For TiNi4SiO8 (F-43m), the share of Ni replaced by Zn was varied to bring the transverse speed of sound to 4.010 km/s, within 0.008 km/s. Each run was a rigid-ion Morse calculation in LAMMPS. The only settings at which runs could be carried out were 25, 50, 75 and 100 %.

I started at 100 %, which gave 3.911 km/s. Since the first run had been at the end of the available settings and its value was too low, the remaining candidates all lay on one side. Running 75 % next gave 3.959 km/s. A straight line through the last two runs reached the target at about 48 %. The nearest available setting was 50 %, which gave 4.012 km/s. The result was within the tolerance, and the search ended here after three runs.